### Density of Sn (diamond) and the strain along [110] under uniaxial stress required for a given value

The task is to find the strain along [110] under uniaxial stress at which Sn (diamond) has a density of 5.56 g/cm³, to within 0.01 g/cm³. The answer is sought through PET-MAD-S 1.6 calculations in UPET. The settings open to calculation are restricted to -3, -2, -1 and 0 %.

The initial run is made at 0 % and gives 5.53 g/cm³. It is known that stretching a crystal usually lowers its density. With the current value too low, the appropriate next setting is therefore −2 %, giving 5.58 g/cm³. Drawing a straight line through the two latest results gives roughly −1.2 %. The run is made at −1 %, the nearest available, and returns 5.56 g/cm³. This falls within the tolerance of the target, so the search ends.